For CsK3 (P4/mmm), the question is which share of K replaced by Na gives a volume per atom of 58.585 Å³, within 1.000 Å³. Calculations with PBEsol, run in VASP, are used to answer it. The data set covers the settings 0, 33.3, 66.7 and 100 % and no others.

The first run, at 0 %, gives 79.901 Å³. The search began at one boundary of the settings, where the value proved too high. Moving to the only side left, it tries 66.7 % and finds 58.855 Å³. Since this lies within the tolerance, the search is finished.